## Dependence of the lattice parameter a of KMgF3 (cubic perovskite) on the pressure

A search was made for the pressure at which the lattice parameter a of KMgF3 (cubic perovskite) equals 3.84 Å to within 0.01 Å, using PBEsol+D3(BJ) as implemented in GPAW. Only the settings 0, 3, 6 and 9 GPa can be examined, as the runs are restricted to these values.

A first run at 0 GPa produces 3.96 Å.
Because pressure usually shortens the lattice parameters, a result that is too high points to the side of the range where 3 GPa lies, and the run at that setting gave 3.91 Å.
A linear estimate based on the two most recent runs places the target near 7.2 GPa, so the next calculation is made at 6 GPa, the closest available setting. It yields 3.87 Å.
From the last two runs, a linear estimate puts the target at roughly 8.3 GPa. The closest setting that can be used is 9 GPa, where the value is 3.84 Å.
This is close enough to the target of 3.84 Å, and the search ended after four runs.